### Target electron affinity within films with (001) faces that contain oxygen

We want a crystal with an electron affinity of 4.3 eV, within 0.1 eV, from a list of 12 films with (001) faces that contain oxygen. Method: HSE06@PBE, program: GPAW 26.7.0, one candidate per run. Before these calculations, all structures had been relaxed with PBEsol. The table below gives the band gap of each candidate, taken from earlier calculations.

```
candidate	crystal structure	film	band gap (eV)
ZrSO(001)	P2_13	11.4 Å	3.2
CaSeO4(001)	I4_1/a	8.7 Å	5.6
ZrSiO4(001)	–	13 Å, O at the surface	6.3
HfSO(001)	P2_13	8.4 Å	3.3
CsSbO2(001)	C2/c	7.1 Å	3.6
Ag2CO3(001)	P2_1/m	14.8 Å	2.2
NaClO3(001)	P2_1/m	6.2 Å	6.9
Al2SiO5(001)	Cmcm	13.6 Å	6.9
ZnO(001)	rock salt	17.1 Å	2.6
Ba2ZnO3(001)	C2/c	18.7 Å	4.0
SnSO(001)	P2_13	11.5 Å	2.0
MgZnO2(001)	–	12 Å, Zn at the surface	2.9
```

In earlier results for films with (001) faces that contain oxygen, those with a larger band gap mostly showed a smaller electron affinity. So we lean on the band gap when choosing.

SnSO(001) goes first and gives 5.0 eV.

Since the value exceeds the target, the next candidate is MgZnO2(001), whose band gap is larger at 2.9 eV. Its result is 4.3 eV.

This is the crystal we were looking for, found after two runs.